### Search over biaxial strain in the (100) plane for a target density of TiPdSi2 (P2_1/m)

Which biaxial strain in the (100) plane gives TiPdSi2 (P2_1/m) a density of 6.040 g/cm³, to within 0.010 g/cm³? This is determined by calculations with LDA in SIESTA. Runs are possible at -1.2, 0, +1.2 and +2.4 % only.

Starting at +1.2 % gives 6.004 g/cm³.

The search moves to 0 %, because the value is too low and stretching a crystal usually lowers its density. At 0 % the result is 6.068 g/cm³.

The target, 6.040 g/cm³, lies between the results for 0 % and +1.2 %, which are adjacent settings. Both miss the tolerance. Closest: 0 % (6.068 g/cm³). A straight line between the two points gives about +0.5 %.